### A target transverse speed of sound among crystals that contain beryllium

The task is to find, among 16 crystals that contain beryllium, a crystal with a transverse speed of sound of 5.068 km/s, to within 0.100 km/s. Each candidate is calculated separately with PET-OMAD-S in UPET. For each candidate the volume per atom is already known from previous calculations, as shown below.

```
candidate          volume per atom (Å³)
BeF2 (P3_121)                     11.35
BeHgS2 (P6_3mc)                   19.10
Mg2BeCd2Te5 (R3m)                 31.37
Mg3BeSeS3 (R3m)                   21.17
ZnBeTeSe (I-4m2)                  22.22
Be3Cd3Se5S (P3m1)                 21.69
BeHgS2 (R3m)                      19.12
ZnBeSe2 (P-4m2)                   19.52
BeRh (CsCl type)                  10.42
BeSnAs2 (I-42d)                   21.92
BeSnP2 (I-42d)                    19.52
MgBeSe4 (P2_1/c)                  19.20
ZnBe5 (P6/mmm)                     9.20
Be5Pd (F-43m)                      8.79
BeCd2Te2S (I-4m2)                 26.69
ZrHfBe10 (P6/mmm)                 10.15
```

Earlier results for crystals that contain beryllium suggest a rule. Those with a larger volume per atom mostly show a lower transverse speed of sound, and this steers the choice.

1. For Mg2BeCd2Te5, the first candidate, the calculation gives 1.681 km/s.
2. This is too low, so the next candidate has a smaller volume per atom: BeRh, with 10.42 Å³. It gives 3.431 km/s.
3. Since the value is below the target, the next choice is Be5Pd, whose volume per atom is smaller at 8.79 Å³. The result is 5.024 km/s.

The result matches the target of 5.068 km/s, so this is the crystal sought. The search ends after three runs.